For GaTe (single layer), I searched for the biaxial strain in its plane that gives a film height of 5.441 Å within 0.004 Å, using calculations with PET-OMat-S in UPET. Runs were possible only at -1, -0.5, 0, +0.5 and +1 %, so I had to choose from these values.

My first run, at 0 %, gave 5.433 Å. With the value too low and only one point so far, I needed a second run to see the trend. At +0.5 % I got 5.411 Å. The last step went the wrong way, so I went to −0.5 % on the other side. This gave 5.454 Å. So the search ended here. The settings −0.5 % and 0 % are next to each other, and their results bracket 5.441 Å without either being close enough. I report 0 % as the closest, with 5.433 Å. Drawing a straight line between the two results, I estimate that the target would be reached at about −0.19 %.

The table below lists all of my runs in the order I made them.

```
strain (%)  height (Å)
0                5.433
0.5              5.411
−0.5             5.454
```